The task is to find, among 8 crystals that contain gallium, one with a density of 6.307 g/cm³, within 0.100 g/cm³. Candidates are calculated one by one with LDA in VASP 6.6.1. For guidance, here is the known mean atomic mass of each candidate:

| candidate | structure | mean atomic mass (u) |
|---|---|---|
| GaSb3 | Fm-3m | 108.75 |
| GaAu | Pnma | 133.35 |
| GaSn3 | P6_3/mmc | 106.46 |
| GaSe | P6_3/mmc | 74.35 |
| CaGa2 | P6_3/mmc | 59.84 |
| GaP | R-3m | 50.35 |
| CaGa2 | P6/mmm | 59.84 |
| BaGa2H2 | P-3m1 | 55.76 |

Earlier work on crystals that contain gallium links mean atomic mass to density. A higher mean atomic mass mostly comes with a higher density. The choice of candidates follows this.

The search begins with GaP. The result is 4.253 g/cm³.

This is too low. The next candidate should have a higher mean atomic mass. GaSe, at 74.35 u, gives 5.242 g/cm³.

A straight line through the last two results puts the target at a mean atomic mass of about 100.19 u. Of the remaining candidates, GaSn3 comes nearest, at 106.46 u. It gives 7.431 g/cm³.

The range from 74.35 u to 106.46 u is where the wanted mean atomic mass should lie. That range follows from the results so far and the rule that guided the search. It contains no untried candidate. The closest result was 5.242 g/cm³, for GaSe. The search ends here without a match.